## The biaxial strain in the (001) plane at which Ta2NiO6 (P-1) reaches a target density

The aim is to find the biaxial strain in the (001) plane that brings the density of Ta2NiO6 (P-1) to 7.88 g/cm³ within 0.02 g/cm³. We calculate this with PBEsol in the unnamed code. We compute this quantity only at -2, -1, 0, +1 and +2 %.

At 0 %, the calculation yields 7.84 g/cm³.

The value so far is too low. Since stretching a crystal usually lowers its density, the next run uses -1 %, which gives 7.94 g/cm³.

The results for -1 % and 0 % enclose the target of 7.88 g/cm³, but the available settings do not allow a closer approach. The nearest result comes from 0 % and equals 7.84 g/cm³. Linear interpolation gives an estimate of about -0.4 % for the target.